The aim was to find which of 8 crystals that contain tantalum had a maximum zone-centre phonon frequency without LO shift of 700 cm⁻¹, within 20 cm⁻¹. The maximum zone-centre phonon frequency without LO shift was calculated with PET-OMat-S in UPET for one candidate at a time. The table below gives the volume per atom of every candidate, as known from previous calculations.

```
candidate,volume per atom (Å³)
TaVAl2O8 (Cm),11.61
ZrTiTa2Si4 (Pmmm),16.15
HfTiTa2Si4 (Pmmm),16.02
Ta5WC6 (C2/m),11.09
TaIrSn (half-Heusler),20.14
LaTaO4 (P2/c),14.05
Ta2ZnO6 (P4_2/mnm),11.87
TaSi5SnC5 (P3m1),12.83
```

In earlier results for crystals that contain tantalum, crystals whose volume per atom was larger mostly had a lower maximum zone-centre phonon frequency without LO shift. Candidates were chosen with this in mind.

The first calculation, for TaIrSn, yielded 189 cm⁻¹.

As the value fell short of the target, the next candidate was LaTaO4, whose volume per atom was smaller at 14.05 Å³. The result was 766 cm⁻¹.

To lower the result, a candidate with a larger volume per atom was selected, namely HfTiTa2Si4 (16.02 Å³). It gave 382 cm⁻¹.

After three runs, the search was closed without a result. The rule that guided it, applied to the values already obtained, called for a volume per atom between 14.05 Å³ and 16.02 Å³. No candidate that remained untried fell within these bounds, and the nearest value found was 766 cm⁻¹, for LaTaO4.